Matching a target band gap within crystals of space group Cm that contain selenium

I search 10 crystals of space group Cm that contain selenium for a band gap of 1.15 eV ± 0.05 eV, calculating one candidate after another with r2SCAN+D4 in the unnamed code. Earlier calculations give the mean nearest-neighbour distance of each candidate:

```
candidate	mean nearest-neighbour distance (Å)
In6Te2Se3S	2.64
Ba4Cu2Se3O3	2.34
Ga3Tl3TeSe5	2.51
AlGa2Tl3TeSe5	2.51
Al2GaTl3TeSe5	2.51
ZnBe3TeSe2S	2.24
Al3Tl3TeSe5	2.50
Cd3Hg3Te3Se2S	2.65
Cd3Hg3Te3SeS2	2.63
In6Te2SeS3	2.63
```

Among crystals of space group Cm that contain selenium, a larger mean nearest-neighbour distance has mostly gone with a smaller band gap in earlier results. This guides which candidate I try next.

1. My first run is for Cd3Hg3Te3Se2S. The band gap is 0.00 eV.
2. That is too low, so I turn to a crystal with a smaller mean nearest-neighbour distance: Al3Tl3TeSe5, at 2.50 Å. It gives 1.18 eV.

This is the crystal I was looking for, so the search ends here.